The biaxial strain in the (0001) plane that gives AlGaSbAs (P3m1) a chosen density

We seek the biaxial strain in the (0001) plane for which the density of AlGaSbAs (P3m1) equals 4.89 g/cm³ within 0.01 g/cm³. The calculations are done with PBE+D3(BJ) using VASP. Runs were possible only at the settings -2, -1, 0, +1 and +2 %.

The starting point is 0 %. It gives 4.74 g/cm³. The result so far is too low. It is known that stretching a crystal usually lowers its density. The next run therefore uses −1 %. It gives 4.81 g/cm³. A linear estimate from the last two points puts the target near −2.1 %. We run at −2 %, the closest setting available. The result is 4.89 g/cm³. The result is within the tolerance. No further runs are needed.